The pressure at which the lattice parameter c of W2MoO9 (P4/mmm) reaches 11.485 Å, within 0.008 Å, is determined from PBE calculations performed with VASP. The accessible settings were limited to 0, 2.5, 5, 7.5 and 10 GPa, and no intermediate values were considered.

An initial run at 7.5 GPa yields 11.369 Å. Because pressure usually shortens the lattice parameters and the current value was too low, 2.5 GPa was chosen for the next run, giving 11.447 Å.

A linear estimate from the last two runs places the target near 0.1 GPa, so the closest available setting, 0 GPa, is used next and yields 11.488 Å. The search is concluded at 0 GPa, where 11.488 Å meets the target. Three runs were performed in total.